# The static permittivity of crystals of space group I-42d and the search for a match

This search runs through 13 crystals of space group I-42d, one calculation at a time, until one has a static permittivity of 8.2, within 0.2. All calculations use PBEsol in VASP. Here is the band gap for each candidate, as found in earlier calculations.

| candidate | band gap (eV) |
|---|---|
| Al2AsP | 1.36 |
| AlAgS2 | 1.83 |
| Mg2SeS | 2.83 |
| MgSiN2 | 3.36 |
| Mg2SiO4 | 4.59 |
| SiO2 | 5.78 |
| ZnGeN2 | 1.60 |
| Mg2ZrO4 | 3.62 |
| NaGaSe2 | 1.74 |
| B2PN | 2.20 |
| Be2TeSe | 2.04 |
| LiGaTe2 | 1.68 |
| CO2 | 7.55 |

Among crystals of space group I-42d, a larger band gap has mostly gone together with a lower static permittivity in earlier results, and the search makes use of this.

First in line is CO2, with a result of 6.3.

To bring the value up toward the target, we take SiO2, with a smaller band gap of 5.78 eV. Its result is 3.9.

The rule of thumb does not hold for SiO2, whose result moved away from the target. Other things besides the band gap matter, so the search continues. Since the value falls short, the search moves to AlAgS2, whose band gap of 1.83 eV is smaller. It gives 8.3.

With this, the target of 8.2 is met within the tolerance, and the search among the crystals is over.